**Picking a crystal from the crystals of two elements by its minimum direct gap**

Goal: among 13 crystals of two elements, one with a minimum direct gap of 6.7 eV, within 0.2 eV. I run revTPSS in VASP on the candidates one after the other. The crystal structures had been relaxed with r2SCAN before these calculations.

The table below gives the mean atomic mass of each candidate, which I already had.

```
candidate           mean atomic mass (u)
B6O (R-3m)                          11.6
ZnS (zinc blende)                   48.7
BeF2 (P3_121)                       15.7
ZnS (R3m)                           48.7
TiO2 (P4_2/nmc)                     26.6
ZrO2 (P4_2/nmc)                     41.1
SrS (rock salt)                     59.8
SnO2 (P4_2/mnm)                     50.2
LiCl (rock salt)                    21.2
In2O3 (Ia-3)                        55.5
WS3 (P4/ncc)                        70.0
GaAs (zinc blende)                  72.3
InP (P4_2/mnm)                      72.9
```

From what I have seen before for crystals of two elements, the minimum direct gap tends to fall as the mean atomic mass rises. I pick candidates on that basis. For WS3, the first candidate, the result is 1.0 eV. To bring the value up I chose LiCl, whose mean atomic mass of 21.2 u is lower. Its result is 6.7 eV. Good enough: this crystal meets the target, and it took two runs.